# Screening crystals of space group P-3m1 by minimum direct gap

The question here is which of 10 crystals of space group P-3m1 has a minimum direct gap of 4.910 eV, within 0.100 eV. We calculate the minimum direct gap one candidate at a time, with r2SCAN+D3(BJ) in VASP 6.6.1.

The table below lists the mean nearest-neighbour distance of each candidate, taken from earlier calculations.

```json
[
  {"candidate": "TiSnSe4", "mean nearest-neighbour distance (Å)": 2.6315},
  {"candidate": "Mg2H2O3", "mean nearest-neighbour distance (Å)": 1.4362},
  {"candidate": "ZrSeS", "mean nearest-neighbour distance (Å)": 2.6457},
  {"candidate": "BTe", "mean nearest-neighbour distance (Å)": 1.9878},
  {"candidate": "BS", "mean nearest-neighbour distance (Å)": 1.8203},
  {"candidate": "Sc2CdSnO6", "mean nearest-neighbour distance (Å)": 2.0428},
  {"candidate": "ZrHf2S6", "mean nearest-neighbour distance (Å)": 2.5436},
  {"candidate": "BSe", "mean nearest-neighbour distance (Å)": 1.8852},
  {"candidate": "WMoS4", "mean nearest-neighbour distance (Å)": 2.4027},
  {"candidate": "Al2SeS", "mean nearest-neighbour distance (Å)": 2.3726}
]
```

Previous results for crystals of space group P-3m1 show minimum direct gap mostly decreasing as mean nearest-neighbour distance increases, so the candidates are chosen with that in mind.

1. For ZrSeS, the first candidate, we get 1.020 eV.
2. The result is below the target. Next is Mg2H2O3, whose mean nearest-neighbour distance is smaller at 1.4362 Å, and it comes out at 4.895 eV.

Mg2H2O3 comes out at 4.895 eV, close enough to 4.910 eV. That completes the search in two runs.